At which pressure does the lattice parameter a of ZnAu (CsCl type) come to 3.02 Å, within 0.01 Å? I tried to answer this with LDA calculations in GPAW 26.7.0. I could only run the calculations at 0, 5, 10 and 15 GPa, so the answer has to come from those settings.

I started at 0 GPa and got 3.10 Å.
So far the value was too high. It is well established that pressure usually shortens the lattice parameters, so the next setting to try was 10 GPa, and it gave 3.05 Å.
By a straight line through the last two points, the target should lie around 16.0 GPa. At 15 GPa, the nearest setting, the result is 3.02 Å.
This falls within the tolerance, and I stopped there.